Goal: an elastic constant C12 of 32.9 GPa, within 4.0 GPa. Candidates: 12 crystals that contain zinc. Method: PW91 in SIESTA, one candidate per run.

Each candidate has a known volume per atom from earlier calculations. See the table.

| candidate | structure | volume per atom (Å³) |
|---|---|---|
| ZnCd2S3 | I-4m2 | 24.15 |
| ZnCdAsCl | P-6m2 | 25.80 |
| ZnAg | CsCl type | 15.83 |
| ZnCd2Te3 | I-4m2 | 34.20 |
| ZnPt3 | Cu3Au type | 15.19 |
| ZnGeN2 | R3m | 12.10 |
| ZnO | zinc blende | 12.29 |
| MgZn2N2 | P-3m1 | 11.23 |
| ZnCd2Se3 | I-4m2 | 27.76 |
| ZnO | wurtzite | 12.23 |
| MnZn | CsCl type | 13.34 |
| LuZnAlPd | F-43m | 17.38 |

The rule for crystals that contain zinc is simple. A larger volume per atom mostly comes with a lower elastic constant C12. So volume per atom guides the search. We begin with MnZn and get 125.3 GPa. The result is above the target. We pick a crystal with a larger volume per atom. This is ZnCd2Se3, at 27.76 Å³. It gives 30.0 GPa. This crystal fits. The search stops here.